Pb3Se2S (P-3m1), volume per atom. Want 28.32 Å³, within 0.04 Å³. Will scan biaxial strain in the (0001) plane. r2SCAN calculations in VASP. We can compute at -1.5, -0.75, 0, +0.75 and +1.5 % and at no other settings.

First run at +1.5 %: 28.91 Å³.

The result is too high. From physics, stretching a crystal usually gives it more volume. So the search goes to 0 %. It gives 28.51 Å³.

By a straight line through the last two points, the target lies at about -0.71 %. The run at -0.75 %, the closest setting available, gives 28.31 Å³.

Close enough to 28.32 Å³. Search done after three runs.